At what strain along [0001] under uniaxial stress does the density of LaLuIr6B4 (P6/mmm) reach 15.086 g/cm³, within 0.020 g/cm³? To be settled by PBE calculations in VASP. We are restricted to -3, -1.5, 0, +1.5 and +3 %. Any other setting cannot be run.

First run at 0 %: 15.174 g/cm³. The result is too high, and stretching a crystal usually lowers its density. Moved to +1.5 % accordingly, which gives 15.072 g/cm³. That meets the target of 15.086 g/cm³ within tolerance. No further runs needed. The runs, interpolated, would give exactly 15.086 g/cm³ at about +1.29 %.